The question here is which biaxial strain in the (001) plane gives GaAlP2 (P-4m2) a volume per atom of 21.956 Å³, to within 0.020 Å³. Calculations with GFN1-xTB, run in tblite 0.8.0, are used to answer it. The possible settings for a run are limited to 0, +0.5, +1 and +1.5 %, so the answer has to be found among these values.

The first run, at +1 %, gives 22.161 Å³.

The present result is too high, and stretching a crystal usually gives it more volume. This points to +0.5 % as the next setting. There the value comes out at 22.058 Å³.

A straight line through the last two runs reaches the target at about 0.00 %. The nearest available setting is 0 %, which gives 21.961 Å³.

That is within the tolerance, and no further run is needed.